Which of the crystals of four elements has the minimum direct gap we want?

In this exercise I search 14 crystals of four elements for a minimum direct gap of 4.3 eV, within 0.1 eV, calculating one candidate at a time with r2SCAN in GPAW. Here is the formation energy of each candidate, as known from previous calculations.

```
candidate     structure  formation energy (eV/atom)
Y4HfGe3O14         R-3m                       −3.11
CaHfPb2O6          P4mm                       −2.26
TiPt2SnS8          C2/m                       −0.70
HfTiPb2O6        P4/mmm                       −2.59
AlIn3Sb2P2         Amm2                       −0.30
Zn6WMoN8             Pm                       −0.40
SnPb2Te2Se        P-3m1                       −0.47
ZnCdSeS          Pmc2_1                       −0.83
GaInTeS2           Imm2                       −0.69
Mg2Cd3Hg3Se8       P222                       −0.75
HfAl2PbO6        P4/mmm                       −2.70
SiGeSnO6             P2                       −1.98
AlCuSeS              Cc                       −0.87
CaCu2GeSe4        I-42m                       −0.73
```

In earlier results for crystals of four elements, the formation energy and the minimum direct gap mostly move in opposite directions: a higher formation energy usually means a smaller minimum direct gap. I let this guide the search. I start with HfTiPb2O6. The calculation gives 2.0 eV. The result is below the target. I therefore choose Y4HfGe3O14, with a lower formation energy of −3.11 eV/atom, and get 4.3 eV. This is the crystal I was looking for, so the search ends after two runs.